## Candidates among crystals of four elements with a prescribed effective electron mass

To find a crystal with an effective electron mass of 0.297 mₑ (tolerance 0.030 mₑ) among 12 crystals of four elements, we calculated candidates individually with WC in GPAW. Prior to these calculations, all structures were relaxed with PBEsol. Below, the candidates are listed together with their minimum direct gap, taken from earlier calculations.

```
candidate           minimum direct gap (eV)
Si2GeSnO8 (Cmm2)                       2.17
Mg2ZnHg2Te5 (Cm)                       0.64
CaZrAl2O6 (R32)                        3.71
Pb3TeSeS (P3m1)                        0.39
CaSnPbCl6 (P312)                       2.87
AlIn2As2P (P3m1)                       0.44
LiIn3P2Te2 (P-4m2)                     0.70
Ba2TiSnO6 (Amm2)                       2.66
Zn3Cd3SeS5 (P3m1)                      1.11
LaTa3Pb3O12 (R3m)                      2.91
NaPTeSe (R3m)                          0.99
AlGaInAs3 (Imm2)                       0.44
```

Earlier results for crystals of four elements show that those with a larger minimum direct gap mostly have a larger effective electron mass, and this trend guided the choice of candidates.

We began with Mg2ZnHg2Te5, whose effective electron mass comes out as 0.070 mₑ. With the value below the target, we turned to Zn3Cd3SeS5, whose minimum direct gap is larger at 1.11 eV, giving 0.122 mₑ. Following the linear estimate of about 2.69 eV for the minimum direct gap, the next candidate was Ba2TiSnO6 (2.66 eV), which yields 0.413 mₑ. Assuming a linear relation between the last two points, the target corresponds to a minimum direct gap of roughly 2.04 eV. Among the candidates left, Si2GeSnO8 is closest at 2.17 eV, and it yields 0.300 mₑ. No other candidates were needed, because this crystal meets the target of 0.297 mₑ within the tolerance.